This section finds the biaxial strain in the (010) plane giving GeSn3O8 (Pmmm) an effective hole mass of 1.545 mₑ, within 0.005 mₑ, using PBEsol calculations in VASP. The permitted settings are -1, -0.5, 0, +0.5 and +1 %. No other values can be requested.

A first calculation at 0 % gives 1.519 mₑ.

The result is too low. A second point at +0.5 % is needed to establish the direction. It gives 1.544 mₑ. That lies within the tolerance, so no further runs are made.